# Screening crystals of four elements for a target minimum direct gap

The aim was to identify, among 8 crystals of four elements, a crystal whose minimum direct gap is 2.543 eV to within 0.090 eV, with each candidate calculated in turn by r2SCAN0 in VASP.

Earlier calculations provide the mean nearest-neighbour distance for every candidate, as summarized below.

```
candidate	structure	mean nearest-neighbour distance (Å)
MgZn2BeTe4	P3m1	2.59
ZnSiSbAs	I2_12_12_1	2.45
BeAg2SnS4	I-42m	2.27
InCdSbS	R3m	2.61
ZnSiSbP	I2_12_12_1	2.38
AlInSbAs	P3m1	2.55
Mg2GaIn3O8	R-3m	2.03
InCdAsS	R3m	2.56
```

Since earlier results for crystals of four elements show that a larger mean nearest-neighbour distance mostly goes with a smaller minimum direct gap, the candidates are chosen with this in mind.

1. Calculated first, AlInSbAs has a minimum direct gap of 1.507 eV.
2. With the result below the target, we turned to ZnSiSbP, whose mean nearest-neighbour distance of 2.38 Å is smaller, and found 1.872 eV.
3. On a linear estimate from the two most recent results, the target corresponds to a mean nearest-neighbour distance near 2.07 Å. The closest remaining candidate is Mg2GaIn3O8, at 2.03 Å. Its result is 4.867 eV.
4. A linear estimate from the last two results places the target near a mean nearest-neighbour distance of 2.30 Å. The closest remaining candidate is BeAg2SnS4, with 2.27 Å. It gives 2.530 eV.

This crystal is therefore the one that was looked for, and the search ends after four runs.